The share of Li replaced by Cs at which the longitudinal speed of sound of LiF (rock salt) reaches 4.824 km/s, within 0.200 km/s, is sought by calculations with PET-OMAD-S in UPET. Calculations are available for 0, 25, 75 and 100 % only.

At 100 %, the first run yields 2.909 km/s. A value that is too low was obtained in the first run, which used the extreme setting. Only one side is therefore left, and 75 % is run next, giving 3.192 km/s. The change was in the right direction but too small. A run further on, at 25 %, gives 4.728 km/s. This is within the tolerance, and the search is ended.